A prescribed lattice parameter c for CoRuSi4 (R-3m) and the pressure required to reach it

It is asked at which pressure the lattice parameter c of CoRuSi4 (R-3m) reaches 20.065 Å, within 0.009 Å. The question is answered by calculations with PBEsol in VASP. The settings open to calculation are restricted to 0, 1.5, 3 and 6 GPa.

The search is begun at 0 GPa, where 20.239 Å is obtained.

Because the current result is too high and pressure usually shortens the lattice parameters, the search proceeds to 3 GPa. The value found there is 20.142 Å.

If the last two runs are joined by a straight line, the target is reached at about 5.4 GPa. The nearest setting that can be used is 6 GPa, where the value is 20.069 Å.

The tolerance is thereby met, and no further runs are needed.